This search covers 14 crystals that contain vanadium. The target is an elastic constant C44 of 84.73 GPa, within 5.00 GPa, and each candidate gets its own PET-OMat-S run in UPET 0.3.1.

Earlier calculations provide the following values of formation energy for the candidates.

\begin{tabular}{lr}
\hline
candidate & formation energy (eV/atom) \\
\hline
VWSi (half-Heusler) & 0.590 \\
Ta6VSiC4 (P-6m2) & -0.491 \\
V6WN7 (R-3) & -0.900 \\
V2WMo (Heusler) & -0.093 \\
V2FeAu (P4/mmm) & 0.017 \\
ZrVCo6Ge5 (P-6m2) & -0.297 \\
MgVP2 (P6\_3/mmc) & -0.507 \\
VIr6Re (P-6m2) & -0.356 \\
TiVC (P3m1) & -0.569 \\
VW2N3 (P-6) & -0.522 \\
V2AlN (P6\_3/mmc) & -0.813 \\
V2Al (P4\_2/mnm) & -0.161 \\
VFeSi (half-Heusler) & -0.332 \\
Zr2Hf2NbVN6 (P3m1) & -1.529 \\
\hline
\end{tabular}

Among crystals that contain vanadium, formation energy and elastic constant C44 mostly move in opposite directions: a higher formation energy tends to mean a lower elastic constant C44. This guides our choice.

We start with VFeSi, which gives 69.13 GPa. Since the result is too low, the next candidate has a lower formation energy: Ta6VSiC4, at −0.491 eV/atom, giving 82.55 GPa. The result meets the target of 84.73 GPa, so this is our crystal.